### Share of Ge replaced by Sn as a control parameter for the volume per atom of SiGe3O8 (C2/m)

For SiGe3O8 (C2/m), we look for the share of Ge replaced by Sn that gives a volume per atom of 9.938 Å³, accepting a deviation of 0.100 Å³. The runs are done with SIESTA at the WC level. The runs can only be carried out at the following settings: 0, 33.3, 66.7 and 100 %.

The starting point is 0 %, with a result of 9.210 Å³. Because the opening run was made at an extreme setting and already gave a value that is too low, the search can only move in one direction. We continue with 66.7 %, which yields 10.516 Å³. A straight line through the last two runs reaches the target at about 37 %. The nearest available setting is 33.3 %, which gives 9.885 Å³. The target is reached within the tolerance after three runs, and the search is complete.